This section searches 11 crystals of space group Pm that contain carbon for a mean nearest-neighbour distance of 2.5026 Å within 0.0300 Å, calculating one candidate at a time with PBEsol in the unnamed code. Known values of the mean atomic mass for the candidates are as follows.

```
candidate       mean atomic mass (u)
Ta2VCN2                        75.48
Si5GeSnC5                      32.65
Si4GeSn2C                      54.30
Pb3C                          158.40
Ta7NbC2N2                     117.63
Cu2SeC2SN2                     36.27
Ag2SeC2SN2                     47.35
Si3CN4                         19.04
Ta2NbCN2                       82.47
Si4Ge3Sn2Pb2C5                 65.13
Au2SeC2SN2                     69.63
```

In earlier results for crystals of space group Pm that contain carbon, the mean atomic mass and the mean nearest-neighbour distance mostly rise together, a higher mean atomic mass corresponding to a larger mean nearest-neighbour distance. This trend directs the search.

Si3CN4 is calculated first and gives 1.6341 Å. Too low a result calls for a higher mean atomic mass. The candidate Ta7NbC2N2, at 117.63 u, gives 2.1581 Å. Being below the target, the result points to a crystal with a higher mean atomic mass. For Pb3C, with 158.40 u, the calculation gives 2.4816 Å. The crystal thus meets the target of 2.5026 Å, and no further candidate is examined.